## Finding the strain along [110] under uniaxial stress for a target mean nearest-neighbour distance in Ni3Si (Cu3Au type)

At which strain along [110] under uniaxial stress does the mean nearest-neighbour distance of Ni3Si (Cu3Au type) come to 2.416 Å, within 0.003 Å? This is answered with calculations in UPET 0.3.1, using PET-OMat-S. Runs can be carried out at -2.4, -1.6, -0.8 and 0 % and at no other settings.

The first setting tried is 0 %. The calculation gives 2.475 Å. The current value is too high. From physics, stretching a crystal usually moves its atoms apart. The search therefore moves to -0.8 %. This run gives 2.455 Å.

A straight line through the last two runs reaches the target at about -2.36 %. The nearest available setting is -2.4 %. It gives 2.415 Å. This value is close enough to 2.416 Å. The search ends after three runs.